Using PBEsol in VASP, we look for the share of Mg replaced by Ca that brings the formation energy of Mg3CdI2N2 (Cmm2) to -0.6221 eV/atom, with a tolerance of 0.0200 eV/atom. The available settings are limited to 0, 33.3, 66.7 and 100 %.

The first calculation is done at 100 %. It comes out at -0.8739 eV/atom.

The value from the first run, made at one end of the range of settings, is too low. The remaining candidates all lie on one side of it. Taking 33.3 % next, we get -0.6825 eV/atom.

Drawing a straight line through the last two results, we expect the target near 12 %. We take the closest available setting, 0 %, and get -0.5785 eV/atom.

Here the search finds no suitable setting. Neighbours 0 % and 33.3 % give results on either side of -0.6221 eV/atom, and both are outside the tolerance. The best we can do is 0 %, at -0.5785 eV/atom. Interpolating in a straight line between the two results, the target would be reached at about 14 %.